The aim was to find, among 8 crystals of two elements, a crystal whose band gap is 3.20 eV to within 0.10 eV. Each candidate was calculated separately using LAK in VASP 6.6.1. Structural relaxation was carried out separately, with r2SCAN+rVV10, prior to these calculations. For guidance, the table gives the known mean atomic mass of every candidate.

<table>
<tr><th>candidate</th><th>structure</th><th>mean atomic mass (u)</th></tr>
<tr><td>AuN2</td><td>Fmmm</td><td>74.99</td></tr>
<tr><td>Se2C</td><td>Pnma</td><td>56.65</td></tr>
<tr><td>SnTe</td><td>Cmc2_1</td><td>123.16</td></tr>
<tr><td>MoTe2</td><td>P6_3/mmc</td><td>117.05</td></tr>
<tr><td>GaN</td><td>P-6m2</td><td>41.87</td></tr>
<tr><td>SnCl2</td><td>fluorite</td><td>63.20</td></tr>
<tr><td>Se2C</td><td>Cmce</td><td>56.65</td></tr>
<tr><td>CS2</td><td>rutile</td><td>25.38</td></tr>
</table>

For crystals of two elements, previous results indicate that the mean atomic mass and the band gap tend to move in opposite directions: where the mean atomic mass is higher, the band gap is mostly smaller. This informs the order of candidates.

1. The first candidate is MoTe2, with a calculated band gap of 0.94 eV.
2. Too low, so Se2C (Pnma) was next, as its mean atomic mass of 56.65 u is lower. The result was 2.17 eV.
3. That is too low, so the next candidate should have a lower mean atomic mass: CS2, at 25.38 u. It gave 3.17 eV.

That matches the target of 3.20 eV, so this crystal is the one looked for.